## Looking through crystals of space group I4/mmm for a set value of maximum zone-centre phonon frequency without LO shift

We have 12 crystals of space group I4/mmm and want the one whose maximum zone-centre phonon frequency without LO shift is 568.9 cm⁻¹, give or take 20.0 cm⁻¹. Using PET-OMat-S in UPET 0.3.1, we compute the maximum zone-centre phonon frequency without LO shift candidate by candidate. From earlier calculations we already know the bulk modulus of each candidate:

| candidate | bulk modulus (GPa) |
|---|---|
| ZrBe12 | 118.23 |
| MnPt4 | 163.46 |
| ZrHf4C5 | 231.49 |
| Fe2NiO3 | 150.14 |
| SrLaBi | 30.25 |
| Ta2MoC3 | 306.30 |
| YZn4Al8 | 73.03 |
| ThAl8Ni4 | 120.83 |
| VCo2Si2 | 187.63 |
| Co3Pt2Si10 | 144.73 |
| Li6SeS2 | 37.91 |
| YSc2AlN4 | 185.18 |

Earlier results for crystals of space group I4/mmm show that those with a higher bulk modulus mostly have a higher maximum zone-centre phonon frequency without LO shift. We use this to guide the choice.

Our first calculation, for Co3Pt2Si10, gives 386.3 cm⁻¹.

Too low, so we move to a higher bulk modulus and try ZrHf4C5 (231.49 GPa), which gives 600.1 cm⁻¹.

A straight line through the last two results puts the target at a bulk modulus of about 218.83 GPa. Of those left, VCo2Si2 comes nearest (187.63 GPa), and it gives 555.6 cm⁻¹.

So this is the crystal we wanted, and the search ends here.